**Search for the thickness of a film with (100) faces that gives KC (Immm) the wanted band gap**

Calculations with PBEsol (GPAW) were used to establish which thickness of a film with (100) faces brings the band gap of KC (Immm) to 2.849 eV, with a tolerance of 0.007 eV. Only the settings 4.7, 7, 9.3 and 11.7 Å were accessible in the calculations.

A value of 2.960 eV is obtained in the first run, at 9.3 Å.

This is above the target, and since a single run does not show which direction to take, a second run follows at 11.7 Å, giving 2.981 eV.

Reversing direction after the last step, the calculation at 7 Å gives 2.922 eV.

Still short of the target, the search continues further on at 4.7 Å, where the result is 2.850 eV.

Since this is within the tolerance, no further runs are needed, and the search is complete after four runs.